Pressure needed for a given mean nearest-neighbour distance in Mg2GeO4 (spinel)

This entry records a search for the pressure at which Mg2GeO4 (spinel) attains a mean nearest-neighbour distance of 1.8657 Å to within 0.0020 Å, using WC in GPAW. Calculations for this entry are available only at 0, 3, 6 and 9 GPa.

The first run, at 0 GPa, gives 1.8774 Å. The value so far is too high, and since pressure usually brings the atoms closer together, the next setting to try is 6 GPa, which gives 1.8605 Å. Taking a straight line through the previous two runs, the target falls at about 4.2 GPa, and the closest setting that can be used, 3 GPa, produces 1.8686 Å. Between the neighbouring settings 3 GPa and 6 GPa the result passes the target of 1.8657 Å, but neither of them lands within the tolerance. The best available is 3 GPa, which gives 1.8686 Å, and a straight line drawn between the two results meets the target at about 4.1 GPa.